We are given 10 crystals of space group P3m1. We look for one whose mean nearest-neighbour distance equals 2.038 Å to within 0.020 Å. Each candidate is calculated separately with PBEsol in VASP. For all candidates, the mean atomic mass is known in advance. The values are as follows.

```json
[
  {"candidate": "NaLiO2", "mean atomic mass (u)": 15},
  {"candidate": "ZnPb3Se2S2", "mean atomic mass (u)": 114},
  {"candidate": "Al2BN3", "mean atomic mass (u)": 18},
  {"candidate": "Zn5CdSe2S4", "mean atomic mass (u)": 60},
  {"candidate": "Hf3Ti3Si2C4", "mean atomic mass (u)": 65},
  {"candidate": "MgZn2Cd3O6", "mean atomic mass (u)": 49},
  {"candidate": "GaAlN2", "mean atomic mass (u)": 31},
  {"candidate": "NbVBC", "mean atomic mass (u)": 42},
  {"candidate": "MgZn3Se2S2", "mean atomic mass (u)": 55},
  {"candidate": "SiPbCO", "mean atomic mass (u)": 66}
]
```

Among crystals of space group P3m1, a higher mean atomic mass mostly goes with a larger mean nearest-neighbour distance. This is known from earlier results. It helps us choose the next candidate.

1. Step 1: calculate NbVBC. The result is 1.970 Å.
2. The result falls short of the target. The next candidate should have a higher mean atomic mass. We take MgZn2Cd3O6, whose mean atomic mass is 49 u, and obtain 2.048 Å.

This lies within the tolerance. The search therefore stops at this crystal.